At which pressure does the band gap of Hf3Si3N8 (Imm2) reach 1.629 eV, within 0.010 eV? We answer this with PBEsol calculations in SIESTA 5.4.2. Structures used here come from earlier relaxations with r2SCAN. Calculations can be done at 0, 4, 8 and 16 GPa only, which sets the resolution of the answer.

A first run at 0 GPa yields 1.430 eV. Run one was made at the edge of the available settings. Its value was too low, which leaves settings on one side only. Setting 8 GPa comes next and gives 1.528 eV. From the last two runs, a linear estimate gives 16.2 GPa. At 16 GPa, the closest available setting, the result is 1.623 eV. The result is close enough to 1.629 eV, and no further runs are needed.